Using w2dynamics with PBEsol+DMFT, I determine which of 8 crystals of space group P-3m1 that contain oxygen has a Sommerfeld coefficient of 1.4 mJ/(K²·mol of atoms), to within 0.1 mJ/(K²·mol of atoms), by calculating one candidate after another. For the structures, I used those obtained earlier by relaxation with r2SCAN. DMFT describes the paramagnet at 600 K.

From earlier calculations I already have the maximum instantaneous d-shell moment for every candidate:

| candidate | max. instantaneous moment of a d shell (μB) |
|---|---|
| Ba3TiTa2O9 | 1.37 |
| Ba3Ti2TaO9 | 1.25 |
| BaSr2V3O9 | 1.59 |
| Ti3AsO2 | 1.59 |
| Ba3Nb2SnO9 | 1.50 |
| Ti3SbO2 | 1.62 |
| Ti3PO2 | 1.60 |
| Ti3NO2 | 1.61 |

For crystals of space group P-3m1 that contain oxygen, earlier results show the maximum instantaneous d-shell moment and the Sommerfeld coefficient mostly rising together: a larger maximum instantaneous d-shell moment, a larger Sommerfeld coefficient. I choose the candidates with this in mind. My first calculation is for Ba3TiTa2O9. It gives 1.0 mJ/(K²·mol of atoms). With the result below the target, I go to a larger maximum instantaneous d-shell moment and calculate BaSr2V3O9 (1.59 μB). It gives 1.4 mJ/(K²·mol of atoms). That matches the target of 1.4 mJ/(K²·mol of atoms) within the tolerance, and I stop after two runs.